**Screening of crystals with the Heusler structure for a chosen net spin moment per atom**

I wanted to find which of 8 crystals with the Heusler structure has a net spin moment per atom of 1.269 μB, within 0.020 μB, calculating the net spin moment per atom for one candidate at a time with LAK in VASP. The crystal structures were relaxed beforehand with PBEsol.

The table below gives the density of states near the Fermi level of each candidate, taken from earlier calculations.

| candidate | DOS within 0.2 eV of the Fermi level (states/eV per atom) |
|---|---|
| AlCo2Mo | 0.54 |
| MnRh2Sn | 0.25 |
| TbGaAg2 | 0.30 |
| FeRu2Sn | 0.44 |
| LuMnRh2 | 0.35 |
| MnRu2Si | 0.52 |
| AlCo2Ru | 0.21 |
| MnGaRh2 | 0.50 |

Among crystals with the Heusler structure, earlier results indicate that a higher density of states near the Fermi level usually comes with a smaller net spin moment per atom. This tells me which candidate to try.

I began with MnGaRh2, whose net spin moment per atom I calculated as 1.119 μB. To bring the value up, I picked FeRu2Sn, with a lower density of states near the Fermi level (0.44 states/eV per atom), and got 1.115 μB. Contrary to the rule of thumb, FeRu2Sn lies further from the target. The density of states near the Fermi level is evidently not all that counts, and I went on with further candidates. Since the value falls short of the target, I took LuMnRh2, whose density of states near the Fermi level is lower at 0.35 states/eV per atom. The result was 1.111 μB. Against the rule of thumb, LuMnRh2 moved away from the target. Since the density of states near the Fermi level does not decide everything, I carried on. Since the value falls short of the target, I took MnRh2Sn, whose density of states near the Fermi level is lower at 0.25 states/eV per atom. The result was 1.262 μB. This is the crystal the search was meant to find, and no further candidates need checking.